The question is which of 9 carbon-doped crystals that contain nitrogen reaches a substitution energy of 1.720 eV, within 0.100 eV. Candidates are calculated one after another using PBEsol in Quantum ESPRESSO 7.5. Known change in volume per atom of the candidates, taken from earlier calculations:

\begin{tabular}{lrrr}
\hline
candidate & crystal structure & defect & change in volume (\%) \\
\hline
ZrN & rock salt & C-doped, cell of 32 atoms & 0.491 \\
Si2GeN4 & Cc & C-doped, cell of 28 atoms & 1.166 \\
ScGa2InN4 & Pm & C-doped, cell of 32 atoms & 0.753 \\
Ti4NbN5 & C2/m & C-doped, cell of 30 atoms & 0.419 \\
LaY2N3 & P-3m1 & C-doped, cell of 24 atoms & 0.775 \\
ZrHfN2 & P4/nmm & C-doped, cell of 32 atoms & 0.505 \\
Ti3InN4 & Pm-3m & C-doped, cell of 32 atoms & 0.375 \\
Sc2AlN3 & P-3m1 & C-doped, cell of 24 atoms & 1.087 \\
NbN & WC type & C-doped, cell of 36 atoms & 0.220 \\
\hline
\end{tabular}

The choice follows earlier results for carbon-doped crystals that contain nitrogen: those with a larger change in volume per atom mostly have a higher substitution energy as well. C-doped Ti4NbN5 is calculated first and gives 1.586 eV. Since the value is too low, C-doped ZrN is tried next for its larger change in volume per atom of 0.491 %. It gives 1.717 eV. This is the crystal sought, and the search ends.